### Tuning the band gap of CsGeI3 (R3m) through the biaxial strain in the (11-20) plane

The question was which biaxial strain in the (11-20) plane brings the band gap of CsGeI3 (R3m) to 1.08 eV, give or take 0.01 eV. I answered it with HSE06@PBE runs in GPAW. Before these runs, the structures were relaxed with a different method, PBEsol. The calculations can only be done at -1, -0.5, 0, +0.5 and +1 %, so those are the values to pick from.

First I tried 0 %. The result was 1.04 eV. The value was too low. With one point I didn't know the direction, so I tried -1 %. That gave 0.96 eV. A straight line through the last two runs reaches the target at about +0.50 %. The nearest available setting is +0.5 %. It gave 1.08 eV. This lies within the tolerance of the target. The search took three runs.

This table sums up the runs above, in order.

```
strain (%)  band gap (eV)
0                    1.04
-1                   0.96
0.5                  1.08
```